At what pressure is the volume per atom of YScSb4 (Amm2) equal to 26.23 Å³, within 0.03 Å³? PBE calculations in CP2K 2026.2 give the answer. Calculations can be done at 0, 0.5, 1 and 1.5 GPa and at no other setting.

Starting at 0 GPa gives 26.47 Å³.

The value so far is too high. Since pressure lowers the volume per atom, the next setting is 0.5 GPa. It gives 26.23 Å³.

The result lies within the tolerance, so no further run is needed.